We want a crystal among 15 crystals that contain magnesium whose minimum direct gap is 6.945 eV to within 0.100 eV. Each candidate is calculated separately with LDA in SIESTA 5.4.2.

Earlier calculations give the volume per atom of each candidate:

| candidate | structure | volume per atom (Å³) |
|---|---|---|
| Mg4Te2SeS | P-42m | 28.096 |
| Mg3Se2S | Imm2 | 24.692 |
| MgSnPbBr6 | P312 | 30.303 |
| MgCdHgSe3 | P3m1 | 27.180 |
| MgZnO2 | R3m | 11.538 |
| Mg5ZnO6 | C2/m | 9.186 |
| Mg4HfSiO8 | F-43m | 10.240 |
| MgZn2SeS2 | I-4m2 | 20.727 |
| Mg3Zn3TeSe3S2 | P31m | 23.779 |
| Mg2TeS | I-42d | 26.925 |
| MgZn2O3 | Imm2 | 11.481 |
| RbMg2AsSe | I-4m2 | 31.112 |
| MgHfO3 | I4/mcm | 11.803 |
| MgF2 | Pa-3 | 9.753 |
| CaMg2CdS4 | Cm | 24.395 |

Earlier calculations on crystals that contain magnesium show volumes per atom and minimum direct gaps mostly moving in opposite directions: a larger volume per atom tends to come with a smaller minimum direct gap. The search relies on this. The first candidate is Mg4Te2SeS, with a minimum direct gap of 2.012 eV. The value is too low. Moving to a smaller volume per atom, we take MgF2, whose volume per atom is 9.753 Å³, and obtain 6.929 eV. That matches the target of 6.945 eV, and the search among the crystals stops here.